# A search over crystals that contain titanium for a given elastic constant C33

The question here is which of 13 crystals that contain titanium has an elastic constant C33 of 515.03 GPa, within 10.00 GPa. The elastic constant C33 is calculated with PET-OMat-S in UPET, one candidate at a time.

For reference, these are the mean nearest-neighbour distances of the candidates, known from earlier calculations:

```
candidate   structure  mean nearest-neighbour distance (Å)
TiTaCo6        P4/mmm                                 2.53
TiAl4Ag2Mo     P4/mmm                                 2.73
Ti2InS3         P-3m1                                 2.61
Ti2CuRh          P4mm                                 2.61
MgTiN2           P3m1                                 2.03
TiNbCo4          R-3m                                 2.47
TiCoCu2          P4mm                                 2.48
TiCo6Si6       P6/mmm                                 2.36
Ti3N           P6_322                                 2.08
TiTaCu2        P4/mmm                                 2.64
TiAlCu           P3m1                                 2.68
TiNbC2          P-6m2                                 2.25
LiTi2        P6_3/mmc                                 2.66
```

The choice was guided by earlier results for crystals that contain titanium, where those with a larger mean nearest-neighbour distance mostly had a lower elastic constant C33. The first candidate was TiNbCo4, with an elastic constant C33 of 350.01 GPa. The value is too low, so the next choice was TiNbC2, whose mean nearest-neighbour distance is smaller at 2.25 Å. It came out at 508.72 GPa. Since that is close enough to 515.03 GPa, this crystal is the one the search was meant to find, and the search ends after two runs.